The aim is to find which of 11 crystals of space group P-1 has a density of 3.46 g/cm³, to within 0.20 g/cm³. The density is calculated for one candidate at a time with SevenNet-l3i5 in SevenNet. The mean atomic mass is already known for every candidate and is listed below.

| candidate | mean atomic mass (u) |
|---|---|
| Cd2CoNiSb8 | 110 |
| AgSnF6 | 43 |
| Al2SiO5 | 20 |
| AgSiF6 | 31 |
| NaZnP2HO7 | 22 |
| ScTaO4 | 48 |
| Hf2SiSnO8 | 53 |
| AgGeF6 | 37 |
| AgPbF6 | 54 |
| RbInBP2HO9 | 28 |
| ZrHfGe2O8 | 45 |

In earlier work on crystals of space group P-1, those with a higher mean atomic mass were mostly found to have a higher density. Candidates are picked with this in mind. The first candidate is AgGeF6, whose density comes out at 4.28 g/cm³. With the value above the target, a candidate with a lower mean atomic mass is needed, and RbInBP2HO9 (28 u) gives 3.56 g/cm³. The result is within tolerance of the target, which identifies this as the crystal sought.